### Finding the biaxial strain in the (0001) plane that gives LiPF6 (R-3) the wanted minimum direct gap

The question is at which biaxial strain in the (0001) plane the minimum direct gap of LiPF6 (R-3) comes to 7.57 eV, within 0.01 eV. It is settled by PBE calculations run in Quantum ESPRESSO 7.5. Calculations are available at 0, +1, +2 and +3 % and at no other settings.

A first calculation at 0 % yields 7.62 eV.

Result too high at the extreme setting used first. Only one side is left to try, starting with +2 %: 7.52 eV.

By a straight line through the last two points, the target lies at about +1.0 %. The run at +1 %, the closest setting available, gives 7.57 eV.

Close enough to 7.57 eV, and the search stops here.